The task is to find the biaxial strain in the (001) plane that brings the volume per atom of RbCaInP2 (P-4m2) to 32.70 Å³, within 0.10 Å³. Each run is a calculation with PBEsol+D3(BJ) in GPAW 26.7.0. Runs are possible at -2.4, -1.2, 0, +1.2 and +2.4 %, and at no other setting.

At +1.2 %, the starting point, the value is 32.15 Å³. The current value is too low. We recall that stretching a crystal usually gives it more volume. This points to +2.4 % as the next setting, and the calculation gives 32.68 Å³. The result is close enough to 32.70 Å³. The search is complete after two runs.